Here the pressure is varied until the mean nearest-neighbour distance of ScGaSi2O7 (C2) lies within 0.001 Å of 1.705 Å. Every run uses PET-OMAD-S and the program UPET 0.3.1. The calculations can be carried out only at the following settings: 0, 5, 10 and 15 GPa.

The first run, at 5 GPa, gives 1.695 Å.

It is known that pressure usually brings the atoms closer together. With the present result too low, that points us towards 0 GPa, and the calculation there gives 1.705 Å. This is within the tolerance, so the search stops here.